Calculations with HISS in the unnamed plane-wave code determine the thickness of a film with (110) faces that brings the minimum direct gap of Ba3ZnN2O (P4/mmm) to 1.561 eV within 0.009 eV. Structures were relaxed beforehand with HSE06. Calculations can be run at 5.7, 8.6, 11.5 and 14.4 Å and at no other settings.

The first run, at 11.5 Å, gives 1.652 eV. The value is too high, and the direction is not yet known. A second run at 5.7 Å gives 1.749 eV.

That step moved away from the target. At 14.4 Å, on the other side, the result is 1.567 eV. That matches 1.561 eV within tolerance, and the search stops here, after three runs.